Question: which of 12 crystals that contain selenium has a band gap of 2.56 eV, within 0.10 eV? We calculate the band gap with HSE06 in the unnamed code, one candidate at a time. Before these calculations, the structures had been relaxed with PBE. For each candidate we already have the mean atomic mass:

```
candidate           mean atomic mass (u)
ZnHgTeSe (P3m1)                      118
MnSe (rock salt)                      67
PtWSe2S2 (Imm2)                      100
Zn2CdHgSe4 (Pm)                       95
Zr2HfTiSe8 (P-4m2)                    87
MnSe2 (Fd-3m)                         71
Sc2GeTe3Se (Imm2)                     89
NbCu3SeS3 (R3m)                       57
Mg7HgSe2S6 (Cm)                       45
Pb6Te2SeS3 (C2/m)                    139
Zn2InCuSe4 (I-42m)                    78
YNbSe2O2 (P-4m2)                      62
```

In earlier results for crystals that contain selenium, mean atomic mass and band gap mostly move in opposite directions: a higher mean atomic mass, a smaller band gap. That tells us where to look.

Starting with PtWSe2S2, we get a band gap of 0.00 eV. Too low. So next a crystal with a lower mean atomic mass: Mg7HgSe2S6, whose mean atomic mass is 45 u. It gives 2.84 eV. The last two results, on a straight line, point to a mean atomic mass of about 50 u. NbCu3SeS3 is closest with 57 u and gives 2.52 eV. So this is the crystal we were looking for.